Search for the strain along [001] under uniaxial stress that gives C (diamond) a target density

The question is at which strain along [001] under uniaxial stress the density of C (diamond) reaches 3.55 g/cm³, within 0.01 g/cm³. Calculations with PBE in Quantum ESPRESSO answer it. Calculations can be performed at -3, -2, -1 and 0 % and at no other setting.

Run 1: 0 %. Result: 3.51 g/cm³.

The current value is too low. It is known that stretching a crystal usually lowers its density. The next setting is chosen on that basis. The run uses -1 %. It gives 3.53 g/cm³.

By a straight line through the last two points, the target lies near -2.0 %. -2 % is the nearest setting available. It yields 3.56 g/cm³.

This matches the target of 3.55 g/cm³ closely enough. The search ends.